Here, r2SCAN calculations in VASP locate the biaxial strain in the (0001) plane that gives CrTe (NiAs type) a maximum atomic spin moment of 3.738 μB to within 0.007 μB. The calculations use crystal structures relaxed beforehand with another method, PBEsol. Runs are possible at -3, -2, -1 and 0 % only.

The first run, at 0 %, gives 3.813 μB. The first result, from a setting at the end of the range, lies above the target. The remaining settings all lie on one side, and the search picks -1 % from them. This run returns 3.787 μB. By a linear estimate from the last two runs, the target lies at about -2.9 %. At the nearest setting, -3 %, the result is 3.718 μB. A linear estimate from the last two runs puts the target near -2.4 %. The run at -2 %, the closest setting available, gives 3.753 μB. No available setting meets the target of 3.738 μB. It lies between the results for the neighbouring settings -3 % and -2 %, neither of which comes close enough. The nearer one, -2 %, gives 3.753 μB, and linear interpolation places the target near -2.4 %.